Task: find the biaxial strain in the (001) plane at which the mean nearest-neighbour distance of ErNiSb (half-Heusler) reaches 2.6795 Å, within 0.0010 Å. Calculations with PBEsol in VASP answer this. At -2.25, -1.5, -0.75 and 0 % a run is possible, and at no other setting.

The first run, at 0 %, gives 2.7093 Å. Current value: too high. It is known that stretching a crystal usually moves its atoms apart. Accordingly, −0.75 % comes next and gives 2.6991 Å.

Drawing a straight line through the last two results puts the target at about −2.19 %. The run at −2.25 %, the nearest setting, gives 2.6800 Å. Close enough to 2.6795 Å. The search stops after three runs.